This search covers 10 crystals that contain sulfur. The aim is a density of 4.097 g/cm³, within 0.100 g/cm³, calculated with revPBE+D3(BJ) in the unnamed code, one crystal after another.

We already have the mean atomic mass of each candidate, listed here:

```
candidate     structure  mean atomic mass (u)
ZnS         zinc blende                 48.72
ZrS           rock salt                 61.64
ZrS2          CdI2 type                 51.78
PbS           rock salt                119.63
LaS           rock salt                 85.48
CdS         zinc blende                 72.23
MnS         zinc blende                 43.50
SnS           rock salt                 75.38
Li2S       antifluorite                 15.31
HgS           rock salt                116.33
```

The choice follows a trend from earlier results: in crystals that contain sulfur, the mean atomic mass and density mostly rise together, so a higher mean atomic mass points to a higher density.

Starting candidate Li2S. Result: 1.833 g/cm³. The result lies below the target. Next is ZrS2, whose mean atomic mass is higher (51.78 u), and it yields 4.098 g/cm³. We stop at ZrS2, whose value of 4.098 g/cm³ meets the target. The search takes two runs.